Tuning the lattice parameter a of Ag (fcc) by share of Ag replaced by Pd

This search looks for the share of Ag replaced by Pd at which Ag (fcc) has a lattice parameter a of 4.06 Å, within 0.01 Å. Each run uses MACE-MPA-0 in MACE. Runs are available only at 0, 25, 50, 75 and 100 %.

The search starts at 0 %. The result is 4.16 Å.

The starting setting was the most extreme one available. Its value exceeded the target. Settings on the far side do not exist, so the search moved the other way. With 50 %, the value is 4.06 Å. This is within the tolerance of the target, so the search stops.